Target: a density of 4.952 g/cm³ for Sr4CoCuN4 (C2/m), within 0.004 g/cm³, set by biaxial strain in the (001) plane. Runs use PBEsol in Quantum ESPRESSO 7.5. Settings other than -0.5, 0, +0.5 and +1 % are not available.

First run: 0 %, with 4.979 g/cm³.
The value so far is too high. Since stretching a crystal usually lowers its density, the next setting is +0.5 %, which gives 4.950 g/cm³.
The target 4.952 g/cm³ is met within the tolerance, which ends the search after two runs.
Between the runs, interpolation gives 4.952 g/cm³ at about +0.466 %.